This section follows a search among 12 crystals that contain gallium for a band gap of 2.56 eV, within 0.20 eV, in which the candidates are calculated one at a time with GLLB-SC in GPAW 26.7.0. The crystal structures used here had been relaxed beforehand with PBEsol. What is known in advance is the mean atomic mass of each candidate, set out below.

| candidate | structure | mean atomic mass (u) |
|---|---|---|
| Ga2HgS4 | I-4 | 66.90 |
| GaAgTe2 | I-42d | 108.20 |
| AlGa3P4 | P-43m | 45.01 |
| Ga4SbAsP2 | Cm | 67.19 |
| Ga4As3P | Amm2 | 66.83 |
| NaGaO2 | R-3m | 31.18 |
| Al3GaO6 | R-3 | 24.67 |
| AlGa5P6 | Cm | 46.79 |
| AlGa2AsP2 | P3m1 | 50.55 |
| Al2Ga2SbAsP2 | Cm | 56.51 |
| Ga2AsP | P-4m2 | 61.34 |
| Ga8AsN7 | P3m1 | 45.67 |

Earlier results for crystals that contain gallium show that those with a higher mean atomic mass mostly have a smaller band gap. This guides the choice among the candidates.

For the first candidate, Ga8AsN7, the band gap is found to be 1.22 eV. As the last result is too low, we move to NaGaO2, whose mean atomic mass is lower at 31.18 u, and obtain 6.03 eV. Taking the last two results as lying on a straight line, one expects the target near a mean atomic mass of 41.63 u. We therefore calculate AlGa3P4, whose mean atomic mass of 45.01 u is the closest left, and obtain 2.59 eV. With this value inside the tolerance, the crystal in question has been found.